### A crystal with the target band gap among crystals that contain potassium

This section describes how I searched 11 crystals that contain potassium for a band gap of 1.62 eV (within 0.10 eV), computing the band gap for each candidate in turn with r2SCAN in VASP 6.6.1.

The table below gives the formation energy of every candidate, taken from earlier calculations.

| candidate | formation energy (eV/atom) |
|---|---|
| RbK2SbCl6 (Fm-3m) | -1.6505 |
| K2As4S7 (C2/c) | -0.5443 |
| K2Mg2SbP (P4mm) | -0.7440 |
| CsKPtC2 (P2/c) | -0.2101 |
| KBaI3 (R-3) | -2.0436 |
| KMnH3 (cubic perovskite) | -0.1872 |
| K3P (P6_3/mmc) | -0.3428 |
| K6NbSbSe8 (R3) | -1.1796 |
| KLiTa2O6 (R3) | -2.9069 |
| KAg2BN2 (I4/mmm) | -0.0172 |
| KBi2 (cubic Laves) | -0.3294 |

To choose among the candidates, I relied on earlier results for crystals that contain potassium: in these, the band gap is mostly smaller where the formation energy is higher.

For the first candidate, KBi2, the calculation gives 0.00 eV.

To raise the result, I turned to K6NbSbSe8, which has a lower formation energy of -1.1796 eV/atom. Its result is 1.88 eV.

The last two results, joined by a straight line, point to a formation energy of about -1.0620 eV/atom. Among those left, K2Mg2SbP is closest, at -0.7440 eV/atom. It yields 1.66 eV.

That is within the tolerance of the target, and I stopped the search at this crystal.